This section searches 9 crystals that contain fluorine for one with an effective hole mass of 1.779 mₑ. A deviation of 0.080 mₑ is allowed. Each candidate is calculated separately with PBE in GPAW 26.7.0. The structures used here come from an earlier relaxation with PBEsol. For each candidate, the band gap is already known from earlier work. The table shows these values.

| candidate | band gap (eV) |
|---|---|
| CdF2 (fluorite) | 3.1 |
| Pb2OF5 (C2/m) | 0.9 |
| SnPb3F8 (Pm-3m) | 3.5 |
| CsPbF3 (cubic perovskite) | 2.7 |
| MgZnH3F (Amm2) | 1.7 |
| SrPbNF (R3m) | 1.5 |
| Au4AsF (P-43m) | 0.3 |
| SnF2 (P2_12_12_1) | 3.2 |
| TlNiAgF4 (I4mm) | 0.8 |

Earlier results for crystals that contain fluorine show a trend. Those with a larger band gap mostly have a larger effective hole mass. We use this to guide the choice.

The first crystal to be calculated is CsPbF3. It gives 0.332 mₑ.

This result is too low. So the next candidate should have a larger band gap. I chose SnF2, with a band gap of 3.2 eV. It gives 1.622 mₑ.

The value lies below the target. A crystal with a larger band gap is therefore next. This is SnPb3F8, at 3.5 eV. The result is 2.305 mₑ.

After three runs, no matching crystal was found. The search rule and the earlier results set the expected band gap between 3.2 eV and 3.5 eV. However, no untried candidate has a band gap in this interval. The nearest result belongs to SnF2, with a value of 1.622 mₑ.